To find which of 14 films that contain nitrogen has a density of states near the Fermi level of 0.266 states/eV per atom within 0.020 states/eV per atom, candidates are calculated singly with PBE in Quantum ESPRESSO.

Earlier calculations provide the mean nearest-neighbour distance of all candidates. They are listed here.

| candidate | crystal structure | film | mean nearest-neighbour distance (Å) |
|---|---|---|---|
| Zr3N2(0001) | R-3c | 5.2 Å | 2.11 |
| TaW2N3(10-10) | P-62c | 13.0 Å | 2.16 |
| NbMoCN(11-20) | P6_3mc | 5.9 Å | 2.07 |
| ZrTiN2(110) | P4/mmm | 4.5 Å | 2.12 |
| Nb2MoCN2(11-20) | P-6m2 | 8.9 Å | 2.13 |
| Hf2CN(100) | C2/m | 14.6 Å | 2.23 |
| Ba2Ca3N10(100) | – | 9 Å, Ba at the surface | 1.61 |
| Nb5VN3(010) | Cm | 18.2 Å | 2.08 |
| Ti3MoN2(100) | Imm2 | 6.3 Å | 2.01 |
| TaVN2(100) | Imm2 | 8.6 Å | 2.07 |
| RuMoN2(100) | Pnnm | 4.9 Å | 2.07 |
| Hf3CN2(10-10) | P-3m1 | 11.2 Å | 2.18 |
| TiVWN3(010) | Amm2 | 8.5 Å | 2.06 |
| Ti2NbN3(100) | C2/m | 19.4 Å | 2.10 |

For films that contain nitrogen, earlier results link the mean nearest-neighbour distance to the density of states near the Fermi level: where the mean nearest-neighbour distance is larger, the density of states near the Fermi level is mostly lower. The choice of candidates follows this. A first calculation for RuMoN2(100) yields 0.719 states/eV per atom. The result exceeds the target. Hf2CN(100), whose mean nearest-neighbour distance is larger at 2.23 Å, follows and gives 0.253 states/eV per atom. The crystal matches the target of 0.266 states/eV per atom. The search ends after two runs.